Question: which of 13 crystals of space group P-3m1 that contain oxygen reaches a density of 8.07 g/cm³, within 0.10 g/cm³? I compute candidates one by one using SCAN in VASP.

Known values of the mean atomic mass for the candidates:

```
candidate    mean atomic mass (u)
BaHfAs2O8                    49.5
BaHfSb2O8                    57.3
Nb2Pb4O9                     77.2
LaAl2BiO6                    49.8
Li2GaRhO4                    31.3
Al2GaInO6                    33.5
CsMo2BiO8                    55.1
LuYAl2O6                     41.4
CsInMo2O8                    47.3
ReW2O9                       58.2
CsVMo2O8                     42.0
Sr2Li2Mg2O5                  28.9
LaTiAl2O6                    33.7
```

For crystals of space group P-3m1 that contain oxygen, earlier results show mean atomic mass and density mostly rising together: a higher mean atomic mass usually means a higher density. I pick candidates accordingly.

First, LaAl2BiO6: 6.31 g/cm³. Since the value falls short, I move to a higher mean atomic mass and choose Nb2Pb4O9 (77.2 u). The result is 8.10 g/cm³. This crystal meets the target, which ends the search after two runs.